I sought the pressure at which the lattice parameter c of GeTe (R3m) reaches 10.13 Å within 0.02 Å, using AM05 calculations in VASP. Calculations can be carried out only at the following settings: 0, 1, 2, 3 and 4 GPa.

I began at 0 GPa and obtained 10.52 Å. Given that pressure usually shortens the lattice parameters, and that the value so far was too high, the appropriate next setting was 1 GPa. At this setting I found 10.38 Å. The last two runs, joined by a straight line, point to about 2.8 GPa. At 3 GPa, the closest available setting, I obtained 10.20 Å. A straight line through the last two runs reaches the target at about 3.8 GPa. The nearest available setting is 4 GPa, which gave 10.12 Å. The result agrees with the target within the tolerance, and the search was complete after four runs.